Finding the strain along [0001] under uniaxial stress that gives Mg5ZnTe6 (P-31m) a chosen uniaxial stress

Which strain along [0001] under uniaxial stress gives Mg5ZnTe6 (P-31m) a uniaxial stress of -1.9 GPa, within 0.2 GPa? Calculations with r2SCAN, carried out in the unnamed code, settle this. Runs can be carried out at -2, -1, +1 and +2 %, and at no other setting.

A first run at +2 % gives 1.7 GPa. So far the value is too high. The relevant fact is that more stretching needs more tensile stress. Accordingly, -1 % is tried next. Its result is -0.9 GPa. A linear estimate based on the two most recent runs gives about -2.2 %. The nearest setting available is -2 %, and the result there is -1.8 GPa. This meets the target of -1.9 GPa within the tolerance. Three runs were needed in total.